A crystal with a chosen volume per atom among crystals of space group P-6m2 that contain molybdenum

One candidate at a time, SevenNet-0 calculations in SevenNet give the volume per atom of 10 crystals of space group P-6m2 that contain molybdenum, until one reaches 14.4 Å³ within 0.2 Å³. The candidates and their known mean atomic masses are as follows.

```
candidate  mean atomic mass (u)
NbIr6Mo                   167.8
NbCo6Mo                    67.8
Ru6WMo                    110.8
Co9Mo                      62.6
W2Mo5N7                    67.5
W3Mo2C5                    80.3
Zr3MoN4                    53.2
W2MoN3                     84.3
Hf3MoN4                    85.9
NbRh6Mo                   100.8
```

Within crystals of space group P-6m2 that contain molybdenum, earlier results link a higher mean atomic mass to a larger volume per atom in most cases. This points the search to the next candidate. First comes W3Mo2C5, whose volume per atom is 10.5 Å³. The result is below the target. We turn to NbIr6Mo, whose mean atomic mass is higher at 167.8 u, and obtain 15.0 Å³. Too high. The next candidate should have a lower mean atomic mass, so we take Ru6WMo (110.8 u). Its result is 14.4 Å³. This crystal is therefore the one sought, and the search ends after three runs.